Aim: find the biaxial strain in the (001) plane at which VAl3 (I4/mmm) has a Fermi velocity of 1.875 ×10⁵ m/s, within 0.007 ×10⁵ m/s. The runs use PBEsol in VASP 6.6.1. Only 0, +1.2, +2.4 and +3.6 % are on offer as run settings.

Starting at 0 %, the result is 2.004 ×10⁵ m/s. Value too high on the first run, at the limit of the range. With only one side left to try, +1.2 % is the obvious next step. It returns 1.949 ×10⁵ m/s. Drawing a straight line through the last two points puts the target near +2.8 %. We run the nearest available setting, +2.4 %, and get 1.905 ×10⁵ m/s. A straight line through the last two runs reaches the target at about +3.2 %. The nearest setting available is +3.6 %, which gives 1.871 ×10⁵ m/s. This meets the target of 1.875 ×10⁵ m/s to within the tolerance, and the search ends.